Which of the films with (11-20) faces that contain sulfur has the wanted surface energy

The search covers 11 films with (11-20) faces that contain sulfur, looking for a surface energy of 0.376 J/m² give or take 0.010 J/m². Each candidate is calculated in turn, with PET-MAD-S 1.6 in UPET.

The table lists the mean nearest-neighbour distance for each candidate, taken from earlier calculations.

```
candidate,crystal structure,film,mean nearest-neighbour distance (Å)
CdPbSeS(11-20),R3m,8.3 Å,2.61
Cd3Se2S(11-20),P-3m1,3.9 Å,2.54
MgZnSeS(11-20),P3m1,12.1 Å,2.38
CdHg2Te2S(11-20),P3m1,4.5 Å,2.62
Ga2CS(11-20),R3m,7.0 Å,2.02
CdPbTeS(11-20),R3m,6.4 Å,2.67
ZnCdHgS3(11-20),P3m1,6.1 Å,2.38
CdPbS2(11-20),R-3m,8.0 Å,2.58
ZnS(11-20),wurtzite,5.8 Å,2.27
SnPb2TeS2(11-20),P3m1,4.3 Å,2.71
LiNbS3(11-20),R3c,12.6 Å,2.32
```

In earlier results for films with (11-20) faces that contain sulfur, the surface energy was mostly lower where the mean nearest-neighbour distance was larger. This rule, limited to films with (11-20) faces that contain sulfur, informs the selection.

SnPb2TeS2(11-20) is calculated first and gives 0.174 J/m². That is too low, so next comes a crystal with a smaller mean nearest-neighbour distance: Cd3Se2S(11-20), at 2.54 Å. It gives 0.427 J/m². A straight line through the two latest results meets the target at a mean nearest-neighbour distance of about 2.57 Å. CdPbS2(11-20) (2.58 Å) is the nearest still untried, and it gives 0.374 J/m². That result meets the target of 0.376 J/m², and the search stops after three runs.